Calculations with r2SCAN+rVV10 in VASP 6.6.1 are used to find the strain along [001] under uniaxial stress that brings the volume per atom of AlInP2 (P-4m2) to 22.784 Å³, within 0.007 Å³. Calculations can be done at -1, -0.5, 0, +0.5 and +1 % and at no other setting.

The search begins at 0 %, with a result of 22.744 Å³.

It is known that stretching a crystal usually gives it more volume. With the current value too low, the search continues at +0.5 %, which yields 22.780 Å³. The result lies close enough to 22.784 Å³, so the search stops after two runs.